**A crystal with a chosen minimum direct gap from among crystals of space group Cm**

The question here is which of 13 crystals of space group Cm has a minimum direct gap of 0.590 eV, within 0.060 eV. The minimum direct gap is calculated with r2SCAN in GPAW 26.7.0, for one candidate at a time.

The table below gives the formation energy of every candidate, taken from earlier calculations.

```
candidate    formation energy (eV/atom)
ScIn3N4                           -0.54
Ta2Nb4Se15                        -0.62
GeAs2Te2S2                        -0.01
Ge2Bi2Se5                         -0.27
Ge2Sb2Te4Se                       -0.06
HgPb3Se2S2                        -0.46
GeBi2Te2S2                        -0.16
Mg4TeSeS2                         -1.43
In5AsP4                           -0.39
LuScIn2N4                         -0.99
Si5Ge6Sn                           0.05
AlIn5Sb6                          -0.25
Al2B3P2N3                         -0.64
```

Earlier results for crystals of space group Cm show that those with a higher formation energy mostly have a smaller minimum direct gap. This guides the choice among the candidates.

The search starts with Ge2Sb2Te4Se, and the result is 0.444 eV.

This is too low, so a crystal with a lower formation energy comes next: GeBi2Te2S2, whose formation energy is -0.16 eV/atom. It gives 0.449 eV.

To raise the result, a crystal with a lower formation energy is chosen, namely AlIn5Sb6 at -0.25 eV/atom, and it yields 0.316 eV.

With AlIn5Sb6 the result moves away from the target rather than towards it. The formation energy is thus not all that matters, though it still guides the further search. As the last result is too low, we move to In5AsP4, whose formation energy is lower at -0.39 eV/atom, and obtain 0.812 eV.

A linear estimate through the last two points gives a formation energy of about -0.33 eV/atom for the target. The remaining candidate closest to this is Ge2Bi2Se5, with -0.27 eV/atom, and the calculation gives 0.602 eV.

The value lies within the tolerance, so this is the crystal the search was meant to find.